To find which of 13 crystals that contain tin reaches a Fermi velocity of 2.331 ×10⁵ m/s within 0.300 ×10⁵ m/s, candidates are calculated in turn with vdW-DF-cx in SIESTA. The following table lists the candidates together with their known mean atomic mass.

```
candidate              mean atomic mass (u)
InAuSn2 (P-3m1)                      137.30
CdAuSn2 (P-3m1)                      136.70
SnTe2 (CdI2 type)                    124.64
ZnSnSe2 (P4mm)                        85.51
SnTe2 (R-3m)                         124.64
CuSnO2 (P4mm)                         53.56
ZnSnN2 (P-6m2)                        53.03
LiSnBi (half-Heusler)                111.54
GaSnTe2 (P4/mmm)                     110.91
CdSnS2 (P4mm)                         73.81
CuSn (NiAs type)                      91.13
TiSiSnC (Pmm2)                        51.67
CdSnTeSe (P4/mmm)                    109.42
```

The search is guided by a trend seen in earlier results for crystals that contain tin, where a higher mean atomic mass mostly comes with a higher Fermi velocity.

1. The first candidate is CdSnTeSe, and its Fermi velocity comes out as 6.798 ×10⁵ m/s.
2. As the result exceeds the target, we turn to a crystal with a lower mean atomic mass, namely CuSnO2 (53.56 u), which yields 3.317 ×10⁵ m/s.
3. To bring the value down toward the target, we move to a lower mean atomic mass with TiSiSnC, whose mean atomic mass is 51.67 u. Its result is 2.431 ×10⁵ m/s.

This crystal meets the requirement, and the search is complete after three runs.